### Screening crystals of space group C2/m for a target net spin moment per atom

Goal: a net spin moment per atom of 0.204 μB, within 0.050 μB, among 11 crystals of space group C2/m. Method PBEsol, program CP2K 2026.2, one crystal per run. Candidates with their density of states near the Fermi level, as calculated before:

\begin{tabular}{lr}
\hline
candidate & DOS within 0.2 eV of the Fermi level (states/eV per atom) \\
\hline
Fe2Co3 & 0.88 \\
FeCo2Ni & 1.01 \\
FeCo2Pd & 1.00 \\
SrZrFe4Ge4 & 0.63 \\
Fe5Ni2 & 0.92 \\
Cr2GaAuO4 & 0.19 \\
CaZrMn4Si4 & 0.55 \\
FeCo2Pt & 1.13 \\
Fe3Ni2Pt & 0.58 \\
CaTiMn4Si4 & 0.54 \\
ZrTi2CrC4 & 0.39 \\
\hline
\end{tabular}

Guide for the search: in earlier results for crystals of space group C2/m, net spin moment per atom mostly rises with density of states near the Fermi level, a higher density of states near the Fermi level going with a larger net spin moment per atom.

First candidate: CaZrMn4Si4. Net spin moment per atom: 0.722 μB. Above target, so lower density of states near the Fermi level next: ZrTi2CrC4, density of states near the Fermi level 0.39 states/eV per atom, gives 0.179 μB. Accepted as the crystal looked for. Total: two runs.